AlN (wurtzite): band gap against biaxial strain in the (10-10) plane

Runs in GPAW with GLLB-SC are used to find the biaxial strain in the (10-10) plane at which the band gap of AlN (wurtzite) comes to 6.87 eV, to within 0.01 eV. Before these calculations, each structure was relaxed using LDA. Calculations are limited to -0.8, 0, +0.8 and +1.6 %.

At 0 %, the first calculation gives 6.80 eV.

Too low. The direction is not yet known, so a second run is made at -0.8 %. It gives 6.87 eV. This is close enough, and the search ends.